## A crystal with a chosen ionisation energy, picked from films that contain gallium

Target: an ionisation energy of 7.96 eV, within 0.10 eV. Candidates: 15 films that contain gallium. Each is calculated in turn with HSE06 in the unnamed code. The crystal structures come from an earlier relaxation with PBEsol. From earlier calculations, the candidates have the following values of band gap.

```
candidate          crystal structure                    film  band gap (eV)
Al2GaSb3(11-20)                 P3m1                   6.5 Å            0.4
GaP(110)                 zinc blende                   3.8 Å            2.6
GaSb(11-20)                 wurtzite                  10.8 Å            1.4
ScGaN2(10-10)                   R-3m                   5.4 Å            1.8
GaIn3N4(11-20)                   R3m                   3.4 Å            2.2
GaIn2As3(11-20)                 P3m1                   8.4 Å            1.6
GaIn3AsN3(11-20)                P3m1                   7.1 Å            0.2
MgGaInO4(11-20)                  R3m                   8.4 Å            3.3
Sc2GaInN4(010)                P2_1/m                   7.9 Å            1.6
GaAlN2(110)                        –  8 Å, Al at the surface            2.2
Sc3GaIn2N6(010)                 C2/m                  14.4 Å            1.7
LuGaO3(001)                     C2/m                  17.9 Å            3.3
AlGa2SbAs2(11-20)               P3m1                   8.2 Å            1.4
Ga2AsN(11-20)                   P3m1                   9.0 Å            1.0
ScGaO3(11-20)                    R3c                  10.3 Å            4.8
```

The choice follows a trend seen in earlier results for films that contain gallium. There, a larger band gap mostly means a higher ionisation energy.

1. Starting with GaAlN2(110) gives an ionisation energy of 4.82 eV.
2. The result is below the target. ScGaO3(11-20) has a larger band gap (4.8 eV) and is tried next. It gives 7.98 eV.

This is the one that was looked for, with the target of 7.96 eV met.